Finding the biaxial strain in the (010) plane at which NiRuGe2 (P2_1) reaches a wanted mean nearest-neighbour distance

Using Quantum ESPRESSO 7.5 with PBEsol, we search for the biaxial strain in the (010) plane at which the mean nearest-neighbour distance of NiRuGe2 (P2_1) equals 2.402 Å, allowing 0.001 Å. Runs can be performed at -2.4, -1.6, -0.8 and 0 %, but not at any intermediate setting.

The first calculation, at -2.4 %, yields 2.393 Å.

So far the value is too low. We know that stretching a crystal usually moves its atoms apart, so the search continues with -1.6 % and obtains 2.402 Å. That result meets the target of 2.402 Å within the tolerance, and we stop after two runs.